At which pressure does the lattice parameter c of Al2O3 (R-3c) reach 13.0182 Å, within 0.0060 Å? We answer this with PBE+D3 calculations in CP2K 2026.2. The calculations are limited to a fixed set of settings, namely 0, 1.5, 3 and 6 GPa.

We start at 0 GPa, which gives 13.0511 Å. So far the value is too high. Since pressure usually shortens the lattice parameters, the next run moves to the side that this points to, with 1.5 GPa, and gives 13.0218 Å. Since this lies within the tolerance, no further runs are needed.